We look for the biaxial strain in the (001) plane that brings the extinction coefficient at 589 nm of Mn4Al5Co (P4/mmm) to 2.849 within 0.006, calculating with PBEsol in VASP. We can perform runs at -0.5, 0, +0.5 and +1 %, but at no other settings.

At 0 %, the starting point, the calculation gives 2.833. The result falls short of the target. With only one run the direction is unclear, so −0.5 % is tried as a second point and gives 2.861. Settings −0.5 % and 0 % are adjacent, and their results enclose the target of 2.849. Both miss it by more than the tolerance. The best available choice is −0.5 %, which gives 2.861. A straight line between the two points crosses the target near −0.29 %.